Screening crystals that contain arsenic for a given formation energy

Among 12 crystals that contain arsenic, one with a formation energy of -2.484 eV/atom within 0.010 eV/atom is sought. Each candidate is calculated separately using MACE-MPA-0+D3(BJ) in MACE. Known values of mean atomic mass for each candidate are given in the table.

| candidate | structure | mean atomic mass (u) |
|---|---|---|
| Ca3As2O8 | R-3m | 31 |
| GaIn5As2P4 | Pm | 76 |
| AlInAs2 | F-43m | 73 |
| AlGa5As6 | C222 | 69 |
| Al3Ga3SbAs3P2 | P31m | 58 |
| Be2SiGeAs4 | I-4 | 52 |
| Al3SbAs2 | Pm | 59 |
| Al5InAs6 | Cm | 58 |
| BiSb6AsSe12 | Pm | 98 |
| Al2InSbAs2 | Imm2 | 73 |
| Ga6Sb3As2P | Cm | 80 |
| Al2AsP | P-4m2 | 40 |

The choice was guided by earlier results for crystals that contain arsenic, in which a higher mean atomic mass mostly comes with a higher formation energy.

1. The search begins with Al3Ga3SbAs3P2, which gives -0.366 eV/atom.
2. Too high a value calls for a lower mean atomic mass. The next candidate, Al2AsP with 40 u, gives -0.500 eV/atom.
3. The result is too high, so a crystal with a lower mean atomic mass is chosen next: Ca3As2O8, with 31 u. It gives -2.489 eV/atom.

The search ends here, as this crystal fits the target. In total, three runs were made.